Screening crystals with the fluorite structure by their density

We have 9 crystals with the fluorite structure. We want one with a density of 15.33 g/cm³, give or take 0.30 g/cm³. Each candidate is calculated separately with PBE in VASP 6.6.1.

The mean atomic mass does not need to be calculated. The table below gives it for every candidate.

| candidate | mean atomic mass (u) |
|---|---|
| HfC2 | 67.50 |
| CsBr2 | 97.57 |
| CaV2 | 47.32 |
| NaP2 | 28.31 |
| InAs2 | 88.22 |
| SiSe2 | 62.01 |
| BeH2 | 3.68 |
| CuPt2 | 151.24 |
| TaIn2 | 136.86 |

For crystals with the fluorite structure, a higher mean atomic mass mostly goes with a higher density. Earlier results show this. It helps us pick the next candidate.

1. We start with HfC2. The calculation gives 8.97 g/cm³.
2. This falls short of the target. Next we look for a higher mean atomic mass. We take TaIn2, whose mean atomic mass is 136.86 u. It yields 8.92 g/cm³.
3. The result for TaIn2 moved away from the target. This goes against the rule of thumb. So the mean atomic mass is not all that counts. We continue the search. With the result below the target, we turned to CuPt2, whose mean atomic mass of 151.24 u is higher. It yielded 15.44 g/cm³.

This is the crystal we were looking for. The search stops here.